The aim is the biaxial strain in the (10-10) plane at which the density of TeO3 (R-3c) comes to 5.910 g/cm³, within 0.010 g/cm³. The runs use rMS-RPBEl in VASP 6.6.1. The accessible settings are limited to -1.6, -0.8, 0, +0.8 and +1.6 %.

The search starts at 0 %, which gives 5.987 g/cm³. The current value is too high, and stretching a crystal usually lowers its density. This points to +1.6 % as the next setting. It gives 5.843 g/cm³. By a linear estimate the target lies at about +0.86 %. The run at +0.8 %, the nearest setting, gives 5.915 g/cm³. The value falls within the tolerance, and no further runs are needed.